Which of 13 crystals that contain silicon has a minimum direct gap of 0.493 eV, within 0.100 eV? We calculated the minimum direct gap for one candidate at a time with PBE in Elk. The candidates with their known mean atomic mass:

| candidate | structure | mean atomic mass (u) |
|---|---|---|
| FeSi | P2_13 | 42 |
| SiGe | zinc blende | 50 |
| MgSiN2 | I-42d | 20 |
| SiC | zinc blende | 20 |
| Si3Ge5 | P-43m | 56 |
| TiSiC2 | P6_3mc | 25 |
| HfSiO4 | Cmmm | 45 |
| SiS2 | I-42d | 31 |
| SiGe | Pmma | 50 |
| Si3Sn | P-4m2 | 51 |
| Si3Ge | R3m | 39 |
| Si3Ge | P-4m2 | 39 |
| SiSn | P3m1 | 73 |

For crystals that contain silicon, earlier results show that a higher mean atomic mass mostly goes with a smaller minimum direct gap. The choice of candidate follows this.

1. First up is SiSn: its minimum direct gap comes out at 0.197 eV.
2. Since the value falls short, we chose Si3Ge5, with a lower mean atomic mass of 56 u, and obtained 0.550 eV.

So this is the one, and the search is complete after two runs.